The aim was to find the pressure at which the minimum direct gap of Mg2ZnC3N6 (C2/m) reached 3.26 eV, within 0.02 eV. Calculations with BEEF-vdW in VASP 6.6.1 were used. Runs were possible only at 0, 4, 8 and 16 GPa.

Run 1 was made at 0 GPa and gave 3.21 eV. The search opened at an extreme setting. The value there was under the target, so the next run moved inward to 8 GPa, which yielded 3.40 eV. The runs at 0 GPa and 8 GPa fell on either side of the target. A run at 4 GPa, between the two, gave 3.25 eV. The result fell inside the tolerance, so no further runs were made. The search took three runs.